Using FLEUR with PBE, we look for the share of S replaced by Se at which the band gap of ZnS (zinc blende) comes to 1.780 eV, to within 0.040 eV. Relaxation of the structures had been done with LDA ahead of these runs. Runs are possible only at 0, 25, 50, 75 and 100 %.

With 100 % as the starting point, the value is 1.488 eV.

Too low: that was the outcome of the first run, made at the end of the available range. With the search now confined to one side, 75 % is tried next and gives 1.644 eV.

Drawing a straight line through the last two points puts the target near 53 %, so 50 % comes next and gives 1.803 eV.

The target of 1.780 eV is met within the tolerance, and the search is complete after three runs.